### Protocol: finding a chosen effective electron mass within a set of crystals that contain boron

The effective electron mass is to be calculated with PBE in VASP, one crystal at a time, until one of 13 crystals that contain boron is found with a value of 1.79 mₑ, within 0.06 mₑ.

For each candidate, the table lists the band gap obtained in earlier calculations.

| candidate | band gap (eV) |
|---|---|
| ScAl2GaB2N6 (Cm) | 2.11 |
| LaGa2BO6 (R32) | 1.17 |
| Ga4B3P7 (Cm) | 0.65 |
| AlGaBAs3 (C222_1) | 1.12 |
| YScB2O6 (R-3) | 4.46 |
| ScB4N5 (R3m) | 1.31 |
| Sc2InBN4 (I-4m2) | 0.68 |
| BaSc2B2O7 (R32) | 4.24 |
| YGaBN3 (P3m1) | 1.30 |
| BaSrLi2B6S12 (P1) | 2.82 |
| Cd2B2O5 (P-1) | 2.45 |
| AlInBN3 (Cm) | 0.84 |
| Ba2HgB2O6 (R-3m) | 1.45 |

A guide for the search comes from earlier results for crystals that contain boron. Within this group, a larger band gap mostly goes with a larger effective electron mass.

The first candidate is YGaBN3, with an effective electron mass of 0.23 mₑ. Since the value is too low, the next crystal should have a larger band gap. The choice is BaSc2B2O7, at 4.24 eV, and it yields 0.63 mₑ. The value is too low. We move to a larger band gap and take YScB2O6 (4.46 eV), which gives 1.81 mₑ. This value satisfies the tolerance, and the search among the crystals stops with this one.